At which biaxial strain in the (100) plane does the volume per atom of Cd3Te2Se (C222) reach 29.974 Å³, within 0.060 Å³? Calculations with PBE in GPAW 26.7.0 answer this. The data set covers -4.5, -3, -1.5 and 0 % and no other settings.

The first run, at −4.5 %, gives 28.838 Å³. So far the result is too low. We know that stretching a crystal usually gives it more volume. This points to −1.5 %, which gives 29.589 Å³. Drawing a straight line through the last two results puts the target near 0.0 %. The closest setting we can use is 0 %. The result is 30.000 Å³. This is close enough to 29.974 Å³. The search is complete.